Finding a target Debye temperature among crystals that contain gold

The target is a Debye temperature of 111.29 K, with a tolerance of 9.00 K, among 12 crystals that contain gold. Each candidate is calculated separately with PBEsol in VASP 6.6.1.

Here is the volume per atom of each candidate, taken from earlier calculations:

```
candidate,volume per atom (Å³)
Rb2KAu3Sb2 (R-3m),31.61
Au2HgSiTe4 (I-42m),30.25
Mg4AuRh3 (Im-3m),15.11
Au3Pb (Cu3Au type),19.58
InAuSb2 (P-4m2),31.47
MgAu3 (Cu3Au type),16.91
AuF (I4_1/amd),18.43
VAu2 (Immm),15.89
Au2SnBi (P-6m2),23.94
In2Cu2Au (P3m1),17.52
TiAu (P4/nmm),16.40
CdAg2Au (P-3m1),17.41
```

The choice follows a trend seen in earlier results for crystals that contain gold: those with a larger volume per atom mostly have a lower Debye temperature.

The first candidate is In2Cu2Au, with a Debye temperature of 241.88 K. Too high. The next candidate is Au2SnBi, whose volume per atom is larger at 23.94 Å³, and it gives 151.44 K. That is too high, so the next pick has a larger volume per atom: Au2HgSiTe4, with 30.25 Å³. It gives 153.26 K. Against the rule of thumb, Au2HgSiTe4 took the value further from the target. Clearly the volume per atom does not decide everything, and the search continues. To bring the value down, the next candidate has a larger volume per atom: Rb2KAu3Sb2 (31.61 Å³). The result is 109.21 K. This is close enough to 111.29 K, and the search ends here after four runs.